### Finding a target longitudinal speed of sound among crystals that contain phosphorus

Among 13 crystals that contain phosphorus, one with a longitudinal speed of sound of 2.65 km/s (tolerance 0.30 km/s) is wanted. Candidates are calculated singly with rev-vdW-DF2 in CP2K.

The table below lists the known mean atomic mass for every candidate.

| candidate | structure | mean atomic mass (u) |
|---|---|---|
| K2Pb2SbP | P3m1 | 107.6 |
| Al3AsP2 | I-4m2 | 36.3 |
| NbP | I4_1md | 61.9 |
| Al2In2SbP3 | Amm2 | 62.3 |
| B3AsP2 | Imm2 | 28.2 |
| BP | wurtzite | 20.9 |
| In3AsP2 | I-4m2 | 80.2 |
| KSnP | P6_3mc | 62.9 |
| K2CuPCl6 | Fm-3m | 38.5 |
| RuAsP | Pmn2_1 | 69.0 |
| AlP | wurtzite | 29.0 |
| K2Sn2SbP | P3m1 | 78.1 |
| Ag2PbPI | P3m1 | 116.2 |

In earlier results for crystals that contain phosphorus, the longitudinal speed of sound is mostly lower where the mean atomic mass is higher. The search relies on this within these crystals.

For BP, the first candidate, the calculated longitudinal speed of sound is 11.34 km/s.

That is too high, so a crystal with a higher mean atomic mass comes next: Ag2PbPI, with a mean atomic mass of 116.2 u. It gives 2.90 km/s.

The search therefore ends here, with this crystal as the one sought.